The aim is to find the share of As replaced by Sb at which the density of GaAs (zinc blende) reaches 5.12 g/cm³, within 0.01 g/cm³. Calculations with PBE in SIESTA are used. Results can be obtained for 0, 25, 50, 75 and 100 %, but not for intermediate or other settings.

The run at 0 % comes first and gives 4.98 g/cm³.

With the value of the first run too low at the extreme setting, the search can proceed in one direction only. It continues with 50 %, giving 5.12 g/cm³. With the target of 5.12 g/cm³ met within tolerance, no further run is needed. The search took two runs.